Using PBEsol in VASP, I searched for the share of Te replaced by Se that gives Cd5Te4S (R3m) a density of 5.629 g/cm³, within 0.010 g/cm³. I can give results for 0, 25, 62.5, 75 and 100 % only, since these are the settings at which runs are possible.

My first run is at 100 % and yields 5.489 g/cm³.

The first run uses the setting at one end of the range and gives a value that is too low. Only settings on one side remain, so 62.5 % comes next. It gives 5.587 g/cm³.

The direction was right, the step too small. At 25 %, further on, I get 5.658 g/cm³.

The closest result I obtained is 5.658 g/cm³, for 25 %. It is not within the tolerance of the target. The neighbouring settings 25 % and 62.5 % bracket 5.629 g/cm³, and a straight line between their results crosses it at about 40 %.

The table below lists all runs described above, in the order I made them.

| share replaced (%) | density (g/cm³) |
|---|---|
| 100 | 5.489 |
| 62.5 | 5.587 |
| 25 | 5.658 |